Search for C (diamond): at what pressure is the Poisson's ratio equal to 0.0869, within 0.0007? Each run is a PBEsol calculation in VASP 6.6.1. Runs are available only at 0, 3, 6, 9 and 12 GPa.

Run 1 at 0 GPa gives 0.0799. The first run used the setting at the end of the range, and its value was too low. Only settings on one side remain. The next run uses 6 GPa and gives 0.0872. This meets the target of 0.0869. No further runs. By interpolation between runs, the setting for exactly 0.0869 is about 5.75 GPa.